For 10 crystals of space group C2 I look for a band gap of 6.515 eV, allowing 0.050 eV. The band gap is calculated in VASP with HSE06, one candidate after another. For every candidate I already have the mean atomic mass, as the following table shows.

| candidate | mean atomic mass (u) |
|---|---|
| Al3InAg4Se8 | 78.7 |
| AlGa3Ag4Se8 | 81.2 |
| Cu2HgSnTe4 | 119.6 |
| La2TaNbS8 | 67.3 |
| Zn2GePbAs4 | 88.8 |
| Mg2Ge2Sb3As | 79.3 |
| LaYSi2O7 | 36.0 |
| In2Ag2Te3Se | 113.4 |
| CdAg2SiSe2S2 | 72.3 |
| ZnCuAgSnSe4 | 83.9 |

In earlier results for crystals of space group C2, crystals with a higher mean atomic mass mostly had a smaller band gap. I rely on this when picking the next candidate. A first calculation, for AlGa3Ag4Se8, gives a band gap of 1.616 eV. To bring the value up I take La2TaNbS8, whose mean atomic mass of 67.3 u is lower. It yields 1.303 eV. Contrary to the rule of thumb, La2TaNbS8 lands further from the target. The mean atomic mass evidently does not decide everything, and the search goes on. To bring the value up I take LaYSi2O7, whose mean atomic mass of 36.0 u is lower. It yields 6.493 eV. This crystal meets the target of 6.515 eV, so the search ends here.